# Screening crystals that contain gallium by formation energy

We search 10 crystals that contain gallium for a formation energy of -0.750 eV/atom, within 0.040 eV/atom, using PBEsol calculations in the unnamed plane-wave code, one candidate after another. Earlier calculations give the mean nearest-neighbour distance of each candidate, listed in the table below.

| candidate | mean nearest-neighbour distance (Å) |
|---|---|
| GaInAs2 (P-4m2) | 2.512 |
| Ga3AuAs2Se2 (P-4m2) | 2.466 |
| Ga5SbAs4 (Imm2) | 2.466 |
| GaAlSb2 (Pmn2_1) | 2.649 |
| Ga2CuAgTeSe3 (P1) | 2.451 |
| Sc4AlGa2InN8 (P2/m) | 2.127 |
| MgGa2SiN4 (I-42m) | 1.844 |
| Ga2O3 (R3m) | 1.945 |
| GaAlN2 (C2/m) | 2.057 |
| Al3Ga2In4Sb3As6 (Cm) | 2.542 |

For crystals that contain gallium, the mean nearest-neighbour distance and the formation energy mostly rise together in earlier results, with a larger mean nearest-neighbour distance going with a higher formation energy. The choice below follows this.

First, Al3Ga2In4Sb3As6 is calculated, giving -0.184 eV/atom.

Since the result is too high, we pick a crystal with a smaller mean nearest-neighbour distance, namely GaAlN2 (2.057 Å), and get -0.736 eV/atom.

This crystal matches the target of -0.750 eV/atom within the tolerance, so it is the one we were looking for.